A target elastic constant C12 among crystals of space group I4/mmm

Using SIESTA 5.4.2 with LDA, the workflow calculates the elastic constant C12 of 8 crystals of space group I4/mmm one by one until it finds a value of 124 GPa, within 4 GPa.

Earlier calculations already provide the volume per atom for every candidate, and these values are collected in the following table.

```
candidate  volume per atom (Å³)
In                       25.130
TiH2                      6.807
Ba4Sb2O                  33.963
Sn                       26.209
HfH2                      8.287
Ba4Bi2O                  34.859
Bi2SeO2                  18.164
Li3BrCl2                 16.766
```

Earlier results for crystals of space group I4/mmm indicate that a larger volume per atom mostly goes with a lower elastic constant C12, and the workflow uses this to choose among the candidates.

For Sn, the first crystal calculated, the elastic constant C12 is 53 GPa. This is too low, so the next candidate should have a smaller volume per atom. The choice is TiH2, whose volume per atom is 6.807 Å³, and it gives 126 GPa. With this value the crystal meets the requirement, and no further candidates need to be calculated.